The task is to find, among 12 crystals that contain tungsten, one with a mean nearest-neighbour distance of 2.6233 Å, within 0.0300 Å. Candidates are calculated one after another with optB88-vdW in SIESTA 5.4.2.

We already have the mean atomic mass for each crystal, as follows.

```
candidate         mean atomic mass (u)
Ti2WMoSi8 (C222)                    50
Ta3Nb4W (Pmmm)                     137
WC (R3m)                            98
HfWSiGe (P2_1/m)                   116
TiWSi4 (F222)                       57
Nb3W3C5 (Cm)                        81
AlAgW2O8 (P2/c)                     53
TaIr2W (P4/mmm)                    187
W2N (P-31m)                        127
W2Se3S (Pmn2_1)                    106
W2Mo2Te7Se (Pm)                    128
TaNb2Al2W3 (C2)                    122
```

The choice is guided by earlier results for crystals that contain tungsten, in which a higher mean atomic mass mostly goes with a larger mean nearest-neighbour distance.

We start with W2Mo2Te7Se, which gives 2.7453 Å. Because the last result is too high, the next choice is HfWSiGe, a crystal with a lower mean atomic mass (116 u). It gives 2.6008 Å. This crystal therefore meets the target of 2.6233 Å, and the search is complete.